Using GLLB-SC in GPAW, I calculate the band gap of 9 crystals of three elements one at a time until one gives 1.629 eV within 0.090 eV. The geometries used here had been relaxed with PBEsol in advance. For all candidates, the mean atomic mass is known in advance:

| candidate | mean atomic mass (u) |
|---|---|
| Ge2SnC3 (Cm) | 50.0 |
| ZnCdSe2 (P-4m2) | 83.9 |
| SrTiO3 (P4/mbm) | 36.7 |
| Sc2InN3 (P-3m1) | 41.1 |
| CdPtF6 (R-3m) | 52.7 |
| Al2SbP (R3m) | 51.7 |
| LiNbS3 (R-3) | 39.2 |
| In2CdSe4 (Aem2) | 94.0 |
| Si2SnC3 (Cmc2_1) | 35.2 |

I chose candidates with this in mind: among crystals of three elements, earlier results show that the band gap is mostly smaller where the mean atomic mass is higher.

I start with ZnCdSe2, whose band gap comes out at 1.744 eV.

Too high, so next comes In2CdSe4 with a higher mean atomic mass of 94.0 u, giving 1.614 eV.

This crystal meets the target of 1.629 eV, which ends the search.